Our target is a mean nearest-neighbour distance of 1.9207 Å for Ge3Sn3N8 (Pm), with a tolerance of 0.0005 Å. The quantity to vary is the biaxial strain in the (100) plane. Calculations are done with PBE in GPAW. The allowed settings are 0, +0.75, +1.5 and +2.25 %, and no others.

We begin at +2.25 %. The result is 1.9247 Å. Physics helps here: stretching a crystal usually moves its atoms apart. The current value is too high. So we move to +0.75 %. Its result is 1.9168 Å. A straight line through the last two runs reaches the target at about +1.49 %. The nearest available setting is +1.5 %. It gives 1.9204 Å. The tolerance is met. The search took three runs.